# A screen of crystals that contain copper by formation energy

The question is which of 17 crystals that contain copper has a formation energy of -1.70 eV/atom, within 0.03 eV/atom. To answer it, the formation energy is calculated with PBEsol in GPAW 26.7.0, one candidate after the other.

The table lists the mean nearest-neighbour distance of each candidate, taken from earlier calculations.

\begin{tabular}{lrr}
\hline
candidate & structure & mean nearest-neighbour distance (Å) \\
\hline
CuBi & NiAs type & 2.68 \\
In3Cu & C2/m & 2.79 \\
Cu3PS4 & Pc & 2.16 \\
NaVCuO4 & Cmcm & 1.81 \\
In2CuSn & P2\_1/m & 2.75 \\
Zr3Cu3PdSi2 & P-62m & 2.51 \\
CuIrWMo & Pmm2 & 2.68 \\
NaCu3O2 & R-3m & 1.89 \\
CoNiCu2 & P4mm & 2.45 \\
TaAl7CuW2 & Cm & 2.63 \\
CuPTe2 & R-3m & 2.73 \\
AlCuAg & Imm2 & 2.60 \\
TiVCu3Pb3 & P4mm & 2.71 \\
AlTlCu & Fmmm & 2.67 \\
InCuO2 & P4mm & 2.06 \\
InCuAgAu & P4/mmm & 2.75 \\
Cu3BiSe4 & C2/m & 2.50 \\
\hline
\end{tabular}

Within crystals that contain copper, those with a larger mean nearest-neighbour distance have mostly shown a higher formation energy in earlier results, and this guides the search.

The first candidate is In2CuSn, and its formation energy comes out as -0.01 eV/atom. To bring the value down, the search moves to a smaller mean nearest-neighbour distance. With 1.81 Å, NaVCuO4 is chosen, and it gives -1.71 eV/atom. The result is close enough to -1.70 eV/atom, so this crystal is the one the search was looking for.